Finding the strain along [010] under uniaxial stress at which CoB (Pnma) reaches a target transverse strain

At which strain along [010] under uniaxial stress does the transverse strain of CoB (Pnma) reach -0.7 %, within 0.1 %? Calculations with PET-OMat-S in UPET are used to find it. No settings other than -2.4, -1.2, +1.2 and +2.4 % can be run.

Starting at +1.2 % gives -0.3 %. The search moves to +2.4 %, because the value is too high and a crystal that is stretched in one direction usually shrinks across it. At +2.4 % the result is -0.7 %. This is within the tolerance, and the search ends after two runs.